**Finding the pressure that gives HfTiPb2O6 (I4mm) the lattice parameter c I want**

The aim is to locate the pressure for which the lattice parameter c of HfTiPb2O6 (I4mm) comes to 8.078 Å within 0.010 Å, using r2SCAN in the unnamed code. The choice is restricted to 0, 2.5, 5 and 7.5 GPa, since those are the only settings at which runs can be made.

A first calculation at 0 GPa comes out at 8.317 Å. At this point the result is too high. We know that pressure usually shortens the lattice parameters, so the search moves to 2.5 GPa, and that run gives 8.207 Å.

A linear estimate from the last two results points to roughly 5.4 GPa. Running at 5 GPa, the nearest setting to that, gives 8.134 Å. A straight line through the last two runs reaches the target at about 6.9 GPa. The nearest available setting is 7.5 GPa, which gives 8.078 Å. That is within the tolerance of the target, so the search stops here.

The table below lists every run from the steps above, in the order they were carried out.

```
pressure (GPa),c (Å)
0,8.317
2.5,8.207
5,8.134
7.5,8.078
```